We look for the strain along [001] under uniaxial stress at which ZrTi3O8 (P-4m2) has a transverse strain of 0.384 %. A deviation of up to 0.090 % is accepted. The calculations use PET-MAD-S 1.6 in UPET. Calculations are available only at -3, -1.5, +1.5 and +3 %.

The first setting tried is +1.5 %. The calculation gives -0.462 %.

The current value is too low. From physics, a crystal that is stretched in one direction usually shrinks across it. The search therefore moves to -1.5 %. This run gives 0.444 %.

The result falls inside the tolerance. The search is complete.